We want the band gap of AlBN2 (P-62m) at 2.146 eV, within 0.030 eV, and need the pressure that gets us there. Method: LDA, program: GPAW 26.7.0. The structures used here were relaxed with rev-vdW-DF2 first. The available settings are limited to 0, 1, 2 and 4 GPa, and the answer must be sought among these.

We started at 0 GPa and got 2.456 eV.

Since the first run already used an extreme setting and its value was too high, the search can only move one way. 2 GPa is next and gives 2.158 eV.

Close enough to 2.146 eV, so we're done.